Using VASP 6.6.1 at the PBEsol level, I search for the pressure that brings the lattice parameter a of Pt (fcc) to 3.875 Å, with a tolerance of 0.002 Å. Only the settings 0, 2.5, 5 and 10 GPa could be computed, so the answer has to be chosen from among them.

I start at 0 GPa and obtain 3.917 Å. At this point my result was too high. It is known that pressure usually shortens the lattice parameters, so the next setting I chose was 2.5 GPa, and it yielded 3.906 Å.

The last two runs, joined by a straight line, put the target at roughly 9.5 GPa. At 10 GPa, the nearest available setting, I find 3.875 Å. This is close enough to 3.875 Å to meet the tolerance, and I stopped there.